# On the biaxial strain in the (10-10) plane required for a given minimum direct gap of La2SeO2 (P-3m1)

For La2SeO2 (P-3m1), the biaxial strain in the (10-10) plane is sought at which the minimum direct gap comes to 2.87 eV, within 0.01 eV. Each run is a calculation with r2SCAN in VASP 6.6.1. The set of settings at which calculations were possible is limited to -0.5, 0, +0.5 and +1 %.

A first run is made at -0.5 %, giving 2.94 eV. A value that is too high at an extreme setting leaves only one direction open. Accordingly, +0.5 % was examined next, and it gave 2.85 eV.

Between -0.5 % and +0.5 % the value passes through the target. A calculation at 0 %, inside this range, gives 2.91 eV. No available setting meets the target. The target of 2.87 eV lies between the results for the neighbouring settings 0 % and +0.5 %, yet neither result falls within the tolerance. The closer of the two is +0.5 %, with 2.85 eV. Linear interpolation between them reaches the target at approximately +0.33 %.

For reference, the table below lists every run discussed so far, arranged in the order of execution.

| strain (%) | minimum direct gap (eV) |
|---|---|
| -0.5 | 2.94 |
| 0.5 | 2.85 |
| 0 | 2.91 |